The aim is to find, among 10 crystals with the zinc-blende structure, one with a band gap of 3.892 eV to within 0.100 eV. I compute the band gap for one candidate at a time using HISS in the unnamed plane-wave code. The structures used here had been relaxed beforehand with r2SCAN, a different method.

The following table lists the mean atomic mass of all candidates, which is known beforehand.

| candidate | mean atomic mass (u) |
|---|---|
| CdS | 72.23 |
| ZnS | 48.72 |
| BeSe | 43.99 |
| BeS | 20.54 |
| ZnSe | 72.18 |
| AlP | 28.98 |
| CuS | 47.80 |
| GaP | 50.35 |
| InP | 72.90 |
| InAs | 94.87 |

In earlier results for crystals with the zinc-blende structure, candidates with a higher mean atomic mass mostly showed a smaller band gap. I choose the next candidate accordingly.

1. InP is calculated first and gives 1.764 eV.
2. Since the value is too low, the next candidate should have a lower mean atomic mass. I take BeSe (43.99 u), which yields 3.879 eV.

I therefore take this crystal as the one I was looking for, since its result meets the target within the tolerance. In total I made two runs.